### Search for the strain along [100] under uniaxial stress that gives HfTiSi2 (Pmc2_1) the wanted uniaxial stress

The aim is to find the strain along [100] under uniaxial stress at which HfTiSi2 (Pmc2_1) has a uniaxial stress of -1.91 GPa (within 0.20 GPa), using CHGNet 0.3.0 calculations carried out with the chgnet package. Only the settings -2.4, -1.2, +1.2 and +2.4 % were accessible in the calculations.

Starting at +2.4 %, the calculation yields 1.30 GPa. Because more stretching needs more tensile stress, a result that is too high points to -1.2 % as the next setting. That run gives -0.74 GPa. From a straight line through the two most recent results, the target should be met at roughly -3.3 %. At -2.4 %, the nearest available setting, the result is -1.78 GPa. This lies within the tolerance, so the search ends here.